For Si (diamond), we seek the biaxial strain in the (110) plane at which the volume per atom comes to 20.1 Å³ within 0.1 Å³, using PET-OMat-S calculations in UPET. Calculations are available only at -1, 0, +1 and +2 %, so the answer must be chosen from these settings.

Starting at +1 % gives 20.7 Å³.
Because stretching a crystal usually gives it more volume, a value that is too high calls for a move to 0 %. That setting gives 20.4 Å³.
A linear estimate places the target at about -1.0 %. At -1 %, the nearest available setting, the result is 20.1 Å³.
This agrees with the target of 20.1 Å³ within the tolerance, so the search ends after three runs.